**Which biaxial strain in the (0001) plane gives InSe (P6_3/mmc) the band gap we want?**

I want the band gap of InSe (P6_3/mmc) to come to 0.47 eV, within 0.04 eV, and I search for the biaxial strain in the (0001) plane that achieves this with r2SCAN+D3(BJ) calculations in VASP 6.6.1. You can choose among -2, -1, 0, +1 and +2 %, since these are the settings at which runs can be done.

I begin with 0 %, which yields 0.87 eV. Since the result is too high and one run shows no direction, I add a run at +1 %. It gives 0.67 eV.

The linear estimate from the last two runs is about +2.0 %. I use +2 %, the nearest available setting, which gives 0.49 eV. This meets the target of 0.47 eV within the tolerance, and the search stops.